Which of 12 crystals of four elements has a Debye temperature of 395.7 K, within 10.0 K? We calculate the Debye temperature one candidate at a time with SevenNet-l3i5 in SevenNet 0.13.0.

Earlier calculations give the volume per atom of each candidate, listed below.

| candidate | structure | volume per atom (Å³) |
|---|---|---|
| Na2LiRh3O6 | C2/m | 10.863 |
| Li2Zn2AgAu | P-6m2 | 16.174 |
| SrBiSbO6 | P312 | 15.951 |
| Ti3VMn4B4 | Amm2 | 9.970 |
| VFeNi3Pd3 | P-4m2 | 12.873 |
| Al5Sb2As2P | Imm2 | 25.610 |
| Ta3V3C2N | P3 | 12.382 |
| BaSrZr2O6 | P4/mmm | 15.093 |
| K4Ag2SbAs | Amm2 | 33.183 |
| CdSi2SnO6 | C2/c | 13.369 |
| SrCaZr2O6 | Pmm2 | 14.865 |
| TaGeSnC | P3m1 | 19.371 |

Among crystals of four elements, a larger volume per atom has mostly gone with a lower Debye temperature in earlier results, which helps us decide what to try.

1. We start with Li2Zn2AgAu, whose Debye temperature comes out as 166.4 K.
2. Too low. We move to Ti3VMn4B4, whose volume per atom is smaller at 9.970 Å³, and get 679.6 K.
3. The last two results, joined by a straight line, call for a volume per atom of about 13.402 Å³. We take CdSi2SnO6, the nearest remaining match at 13.369 Å³, and get 390.3 K.

This is close enough, so the search ends with this crystal after three runs.